### Dependence of the minimum direct gap of MgCdTeS (P3m1) on biaxial strain in the (0001) plane

Target: minimum direct gap of MgCdTeS (P3m1) equal to 0.55 eV (tolerance 0.01 eV). Varied: biaxial strain in the (0001) plane. Method: PBEsol, Quantum ESPRESSO 7.5. The data set contains runs at -3.6, -2.4, -1.2 and 0 % and at no other settings.

At -1.2 %, the first calculation yields 0.52 eV. Since the result falls short of the target and one run cannot show the trend, -3.6 % is tried next. Result: 0.42 eV. A linear estimate based on the last two runs gives -0.5 %. The closest available setting is 0 %. It yields 0.55 eV. The result matches 0.55 eV within the tolerance. The search ends after three runs.